Which of these 14 crystals that contain molybdenum comes to a density of states near the Fermi level of 0.80 states/eV per atom within 0.02 states/eV per atom? Candidates are taken one at a time, with LDA calculations in VASP. The crystal structures had been relaxed beforehand with PBE+D3(BJ). The mean atomic mass is available for all the candidates, as follows.

| candidate | structure | mean atomic mass (u) |
|---|---|---|
| ReMoS4 | Pm | 68.40 |
| NbMo2Se3S3 | P3m1 | 68.66 |
| TaMo2Se3S3 | P3m1 | 78.44 |
| NbWMoS6 | Cm | 62.78 |
| WMoP2I2 | P-6m2 | 99.26 |
| NbMoTeSe3 | P3m1 | 92.23 |
| Mo4Te3 | R-3m | 109.51 |
| TaMoS4 | Pm | 67.52 |
| TiMoTeS3 | P3m1 | 61.27 |
| ReMoS4 | P-6m2 | 68.40 |
| ReMoSe2S2 | P-6m2 | 84.04 |
| ZrMoPI | Pmm2 | 86.26 |
| TiMo2Se3S3 | P3m1 | 63.65 |
| VMoTe3S | P3m1 | 93.63 |

As a guide: in earlier results for crystals that contain molybdenum, a higher mean atomic mass usually came with a higher density of states near the Fermi level.

The calculation for TiMoTeS3, the first candidate, gives 0.66 states/eV per atom. Too low. Moving to a higher mean atomic mass, we try NbMo2Se3S3 (68.66 u), which gives 0.29 states/eV per atom. The rule of thumb fails for NbMo2Se3S3, whose result is further off than before. So more than mean atomic mass is at work here. Carrying on. As the result is below the target, the next candidate should have a higher mean atomic mass. Mo4Te3, at 109.51 u, comes out at 0.80 states/eV per atom. This is the crystal we were looking for, so the search stops here.